Among 12 crystals that contain cadmium, we look for one with a band gap of 0.9 eV within 0.1 eV. The band gap is calculated for one candidate at a time with mBJ in VASP 6.6.1. Before these calculations, the structures were relaxed with PBE. Below, each candidate is listed with its known mean atomic mass.

```
candidate           mean atomic mass (u)
CdHgSeS (R3m)                      106.0
Cd2HgSeS2 (P3m1)                    94.8
TiCd2GeO6 (R3)                      44.1
Cd6Te2SeS3 (P3m1)                   92.1
Cd3HgTe2Se2 (P3m1)                 118.9
Al2CdSe4 (spinel)                   68.9
Mg2Cd3SeS4 (R3m)                    59.3
ZnAl4CdO8 (F-43m)                   29.6
Ga2Cd3GeO8 (Cm)                     48.4
Zn2Ga2CdGeO8 (Cm)                   41.7
HfCd2PbO6 (I4/m)                    70.7
Zn6CdHgSe8 (Cm)                     83.6
```

Among crystals that contain cadmium, a higher mean atomic mass mostly goes with a smaller band gap. This is known from earlier results. We use it to choose the next candidate.

The first calculation, for TiCd2GeO6, gives 3.9 eV.

This result is too high, so the next candidate should have a higher mean atomic mass. It is CdHgSeS, with a mean atomic mass of 106.0 u, and gives 0.9 eV.

The crystal therefore meets the target. No further candidates were examined.